### Adjustment of pressure to set the minimum direct gap of ZrHfO4 (Pc)

At which pressure does the minimum direct gap of ZrHfO4 (Pc) come to 4.24 eV, within 0.02 eV? Runs with PBE in CP2K 2026.2 were made to find out. No runs were possible between or beyond the listed settings, which were 0, 2.5, 5, 7.5 and 10 GPa.

The run at 5 GPa came first and gave 3.94 eV. Too low so far. One run alone could not show the direction, and a second was made at 0 GPa, with 3.85 eV. The last step had gone the wrong way, so the next run was made on the other side, at 7.5 GPa. It gave 4.08 eV. From the last two runs, a linear estimate pointed to about 12.7 GPa. At 10 GPa, the nearest setting available, the result was 4.24 eV. The result fell within the tolerance, and no further runs were needed.